# Screening crystals of three elements by shear modulus

This part records a search among 10 crystals of three elements for a shear modulus of 53.5 GPa, within 3.0 GPa. Each candidate was calculated on its own with r2SCAN+rVV10 in the unnamed plane-wave code.

The table below lists the formation energy of each candidate, taken from earlier calculations.

```
candidate  structure  formation energy (eV/atom)
HfPdS4          P2/m                      -1.030
WMoSe6          Amm2                      -0.033
CrCu2S4        P-42m                      -0.493
Be3HgO4        I-42m                      -2.083
CdCoSe2        P-4m2                      -0.243
Zn2TeSe         P3m1                      -0.642
MgTiO3           R3c                      -3.277
GaBO3           R-3c                      -2.404
Sn3PbTe4       Pm-3m                      -0.328
CaBe3O4        I-42m                      -2.777
```

The choice of candidates follows earlier results for crystals of three elements: there, those whose formation energy is higher mostly have a shear modulus that is lower.

I calculated CrCu2S4 first. The result was 18.5 GPa.

The value lies below the target, so I went on to HfPdS4, whose formation energy is lower (-1.030 eV/atom). It gave 22.9 GPa.

Too low. I picked Be3HgO4 next, with a lower formation energy of -2.083 eV/atom, and obtained 80.8 GPa.

The search ended with no crystal found. From the rule I followed and the values collected so far, I expected the formation energy of the wanted crystal to fall between -2.083 eV/atom and -1.030 eV/atom. No candidate left untried has a formation energy in that interval. Of the crystals I did compute, Be3HgO4 came closest, with 80.8 GPa.